Using TPSS in VASP, we search for the pressure at which the density of MgGaAgPt (F-43m) comes to 10.29 g/cm³, allowing a deviation of 0.03 g/cm³. Our calculations admit no settings other than 0, 2, 4 and 8 GPa.

The first run, at 0 GPa, gives 10.14 g/cm³. So far the value is too low. Given that pressure raises the density, the search turns to 2 GPa, where the calculation yields 10.31 g/cm³. With this value inside the tolerance, the search stops. It takes two runs in all. To reach exactly 10.29 g/cm³, interpolation between the runs suggests about 1.76 GPa.